This search covers 10 crystals of three elements. The target is a bulk modulus of 269.3 GPa, within 5.0 GPa. We run SCAN in VASP 6.6.1 for one candidate at a time.

Here is the volume per atom for each candidate, taken from earlier calculations.

```
candidate         structure  volume per atom (Å³)
ZrPtGe         half-Heusler                 19.14
TiSiO4                 Cmmm                  9.08
BaTaO3     cubic perovskite                 13.72
YRuBi          half-Heusler                 23.98
Al4SbAs3              P-43m                 24.36
ZrSnO3     cubic perovskite                 14.21
SrZrO3     cubic perovskite                 14.24
BaTiS3                  R3m                 22.71
Ca4TeS3               Pm-3m                 25.43
Al2SbAs               P-4m2                 25.96
```

Among crystals of three elements, the bulk modulus is mostly lower where the volume per atom is larger. This is known from earlier results. We choose candidates with it in mind. For ZrPtGe, the first candidate, the bulk modulus is 171.0 GPa. This is too low. So we pick a crystal with a smaller volume per atom: BaTaO3, with 13.72 Å³. It gives 195.8 GPa. The result is too low, so we go to a smaller volume per atom. The next candidate is TiSiO4 (volume per atom 9.08 Å³). We get 268.3 GPa. The result for TiSiO4 is 268.3 GPa. This is within the tolerance, so the search ends after three runs.